I want to know at what pressure the minimum direct gap of CaZr2PbO6 (Amm2) comes to 3.13 eV, within 0.02 eV, and I determine this from PBEsol calculations run in Quantum ESPRESSO. I can run the calculation at 0, 4, 8 and 16 GPa and at no other setting.

My first setting was 0 GPa, which gives 3.33 eV.

The first run was at the end of the setting range, and its value was too high. With only one direction left, I moved to 8 GPa, which gave 3.12 eV.

This value is acceptable, and I stopped the search.

If I interpolate between the runs, 3.13 eV itself would fall at about 7.62 GPa.